Using MACE 0.3.16 and MACE-MPA-0+D3(BJ), a series of runs was performed on W3MoSe4S4 (Pm) to locate the share of Se replaced by Te at which its volume per atom equals 19.996 Å³ within 0.060 Å³. The setting may take the values 0, 25, 50 and 75 % and no others.

Starting at 75 %, the calculation returns 20.376 Å³. The value from the first run, taken at an end of the range, was too high. Since the search cannot go further in that direction, it proceeds to 25 %, where the value is 19.650 Å³. A linear estimate from the last two results places the target near 49 %, so the next run is made at 50 %, yielding 20.037 Å³. As this lies within the tolerance around the target value, 19.996 Å³, the search stops here after three runs.